### Screening crystals of four elements by effective electron mass

Task: which of 11 crystals of four elements has an effective electron mass of 0.226 mₑ, within 0.030 mₑ? We calculate the effective electron mass with r2SCAN in the unnamed code, one candidate at a time. The table below shows the minimum direct gap for each candidate. These values come from earlier calculations.

```
candidate    structure  minimum direct gap (eV)
Mg4TeSe2S         P3m1                      2.2
MgSc2HfO6        P-3m1                      3.9
AlGaAg2Se4         I-4                      1.3
SrCaTi2O6         Amm2                      2.8
YAlBN3            P3m1                      2.3
HfMnIrGe         F-43m                      0.5
ZnCd3Se2S2        Cmm2                      1.4
Zn3Cd2SeS4       I-4m2                      1.8
Al2Ga3InSb6         Cm                      0.4
La2AlBiO6        Fm-3m                      1.4
Li2ZnSiS4       Pmn2_1                      3.4
```

This rule holds for crystals of four elements in earlier results: if the minimum direct gap is larger, the effective electron mass is mostly larger too. It guides the search.

We start with Zn3Cd2SeS4. Its effective electron mass comes out as 0.165 mₑ. This is too low. So we pick a crystal with a larger minimum direct gap: YAlBN3, with 2.3 eV. It gives 0.261 mₑ. The linear estimate for the minimum direct gap is about 2.1 eV. No crystal left matches it exactly. Mg4TeSe2S comes closest with 2.2 eV and gives 0.242 mₑ. The search ends here, after three runs. This is the crystal we looked for.